### A crystal with the wanted surface energy among films with (11-20) faces

I looked for a surface energy of 0.589 J/m², within 0.030 J/m², among 10 films with (11-20) faces. Each candidate was calculated in turn, using r2SCAN in VASP 6.6.1.

Earlier calculations give the mean nearest-neighbour distance for each candidate:

| candidate | crystal structure | film | mean nearest-neighbour distance (Å) |
|---|---|---|---|
| ScAlN2(11-20) | R3m | 11.5 Å | 1.9191 |
| Al4PN3(11-20) | P3m1 | 6.5 Å | 1.8794 |
| Be4CdSe2S3(11-20) | R3m | 5.4 Å | 2.1170 |
| PdTeSe(11-20) | P3m1 | 9.8 Å | 2.5143 |
| Cs2O(11-20) | R-3m | 10.3 Å | 2.7099 |
| CaZn2P2(11-20) | P-3m1 | 6.0 Å | 2.4761 |
| CdHgTeS(11-20) | R3m | 4.4 Å | 2.5571 |
| SrCuSb(11-20) | P6_3/mmc | 6.7 Å | 2.7533 |
| MgZnTe2(11-20) | P3m1 | 4.4 Å | 2.6146 |
| In2AsP(11-20) | R3m | 8.5 Å | 2.5558 |

Earlier results for films with (11-20) faces show that those with a larger mean nearest-neighbour distance mostly have a lower surface energy. I used that to pick the next candidate. The first candidate was MgZnTe2(11-20). Its surface energy came out at 0.272 J/m². That falls short. A crystal with a smaller mean nearest-neighbour distance should help, so I ran CaZn2P2(11-20), whose mean nearest-neighbour distance is 2.4761 Å. It gave 0.912 J/m². A linear estimate from the last two results points to a mean nearest-neighbour distance near 2.5460 Å. The closest remaining candidate is In2AsP(11-20) (2.5558 Å). The result was 0.619 J/m². This one fits, so I stopped here.